Question: what biaxial strain in the (001) plane gives NiPd2PtSi4 (Pm) a density of 8.418 g/cm³, within 0.010 g/cm³? The runs below use PBE as implemented in VASP 6.6.1. Runs are available at -1.5, -0.75, 0, +0.75 and +1.5 % and at no other settings.

I start at 0 % and obtain 8.309 g/cm³. So far the result is too low. Because stretching a crystal usually lowers its density, the next run used −0.75 %. It gives 8.366 g/cm³.

The linear estimate from the last two runs is about −1.43 %. I run the closest setting, −1.5 %, and get 8.424 g/cm³. It matches the target of 8.418 g/cm³ within the tolerance. Search complete.